Which of 12 crystals that contain phosphorus has a density of 3.257 g/cm³, within 0.100 g/cm³? The density is calculated with r2SCAN+D4 in VASP 6.6.1, one candidate at a time. Candidates listed with their known mean atomic mass:

```
candidate    structure  mean atomic mass (u)
B2SbP            P-4m2                  43.6
GaP           wurtzite                  50.3
In4SbAs2P          R3m                  95.2
BP         zinc blende                  20.9
AlInP2          Pmn2_1                  50.9
B6P               R-3m                  13.7
InB2PN2           P3m1                  32.6
TmP          rock salt                 100.0
AlInP2           P-4m2                  50.9
Al5GaAs5P           Cm                  50.9
Ga4Sb3P          P-43m                  84.4
AlB2AsP2         I-4m2                  30.9
```

Within crystals that contain phosphorus, earlier data link a higher mean atomic mass with a higher density in most cases. This guides the choice, and the rule is not applied beyond crystals that contain phosphorus. Starting with InB2PN2, the calculated density is 5.317 g/cm³. The result exceeds the target. Next is B6P, whose mean atomic mass is lower at 13.7 u, and it gives 2.629 g/cm³. A linear estimate through the last two points gives a mean atomic mass of about 18.1 u, so BP, at 20.9 u, is next. It yields 3.013 g/cm³. Drawing a straight line through the last two results gives a mean atomic mass near 25.5 u. AlB2AsP2, with 30.9 u, is the closest left and gives 3.434 g/cm³. The search did not find the wanted crystal. Its mean atomic mass should fall between 20.9 u and 30.9 u, going by the rule followed and the results from four runs. No candidate left untried lies in that interval. The closest result was for AlB2AsP2, with 3.434 g/cm³.